We sought, among 9 crystals of two elements, a crystal with an elastic constant C11 of 165.88 GPa to within 20.00 GPa. Candidates were calculated one after another with r2SCAN using VASP. As a starting point, the table below lists the volume per atom of each candidate as obtained in earlier calculations.

| candidate | volume per atom (Å³) |
|---|---|
| TiO2 (fluorite) | 9.22 |
| ThTe (rock salt) | 31.56 |
| HgS (P3_221) | 25.41 |
| Ag3Sn (Fm-3m) | 19.02 |
| CdPd (P4/mmm) | 17.05 |
| GaNi (CsCl type) | 11.91 |
| Cu2S (Pn-3m) | 19.73 |
| NbIr3 (Cu3Au type) | 14.88 |
| Ni3Si (Cu3Au type) | 10.41 |

The choice of candidates was guided by earlier results for crystals of two elements, in which a larger volume per atom mostly goes with a lower elastic constant C11.

For HgS, the first candidate, the calculation yields 29.28 GPa. To raise the result, we selected a crystal with a smaller volume per atom: Cu2S, at 19.73 Å³. Its calculation yields 74.58 GPa. The value lies below the target. The next candidate, CdPd, has a smaller volume per atom of 17.05 Å³ and gives 175.58 GPa. With the tolerance met, this crystal is identified as the one sought.